Adjustment of share of Ti replaced by Zr to reach the required lattice parameter a of TiSe2 (single layer)

At which share of Ti replaced by Zr does the lattice parameter a of TiSe2 (single layer) come to 3.7899 Å, within 0.0100 Å? MACE-MPA-0+D3(BJ) calculations in MACE were used to find out. The available runs covered 0, 25, 50, 75 and 100 %, and nothing in between or beyond.

Run one was done at 0 % and gave 3.5299 Å. The initial setting was at one end of the range, and the result was too low. All remaining candidates lay on one side of it. The next run used 25 % and gave 3.5985 Å.

A straight-line estimate through the last two results gave roughly 95 %. Rounded to the nearest available setting, 100 %, this yielded 3.7859 Å. The result met the target of 3.7899 Å within the tolerance, so no further runs were made.